# Pressure and the volume per atom of Cd3Te2Se (P3m1)

Calculations with LDA in VASP 6.6.1 are used to locate the pressure at which the volume per atom of Cd3Te2Se (P3m1) equals 28.873 Å³ to within 0.100 Å³. Runs are available only at 0, 1.5, 3, 4.5 and 6 GPa.

Run 1 at 0 GPa: 31.132 Å³. The current value is too high, and pressure lowers the volume per atom. This points to 3 GPa as the next setting. It gives 29.507 Å³. A linear estimate from the last two runs puts the target near 4.2 GPa. The closest setting available is 4.5 GPa, and it yields 28.844 Å³. This meets the target of 28.873 Å³ within the allowed deviation. No further runs are needed.